The task is to find, among 15 crystals that contain calcium, one with an elastic constant C12 of 112.2 GPa, within 4.0 GPa. Candidates are calculated one after another with PBE in VASP. The table below gives the formation energy for each candidate, taken from earlier calculations.

| candidate | structure | formation energy (eV/atom) |
|---|---|---|
| CaHfS3 | R32 | -1.7232 |
| CaCu5 | P6/mmm | -0.1268 |
| Ca3SiS | Pm-3m | -0.8121 |
| Ca2ClF3 | R3m | -3.5184 |
| Ca6AsPCl6 | P4/mmm | -2.0307 |
| CaPbTe2 | P4/mmm | -1.0268 |
| CaTiSeO2 | P3m1 | -2.4443 |
| CaZnCdS3 | P3m1 | -1.0420 |
| Ca2ZnCdSe4 | P4/mmm | -1.1625 |
| CaTiSeO2 | P4/mmm | -2.3085 |
| CaTi2SnO6 | P4/mmm | -2.6557 |
| Ca2NF | P-3m1 | -1.9438 |
| Ca2ZrPbO6 | P4/mmm | -2.3094 |
| CaZrAl2O6 | P4/mmm | -2.9304 |
| CaIn2SbP | P6_3mc | -0.4772 |

For crystals that contain calcium, earlier results suggest that the elastic constant C12 is mostly lower where the formation energy is higher. We use this as a guide.

The search begins with Ca2ZrPbO6, for which the elastic constant C12 is 121.5 GPa. The value is too high. Ca6AsPCl6, whose formation energy is higher at -2.0307 eV/atom, comes next and gives 13.8 GPa. We next take CaTiSeO2 (P4/mmm), whose formation energy of -2.3085 eV/atom is closest to the linear estimate of -2.2853 eV/atom from the last two results. It gives 111.1 GPa. CaTiSeO2 (P4/mmm) meets the target with 111.1 GPa, after three runs.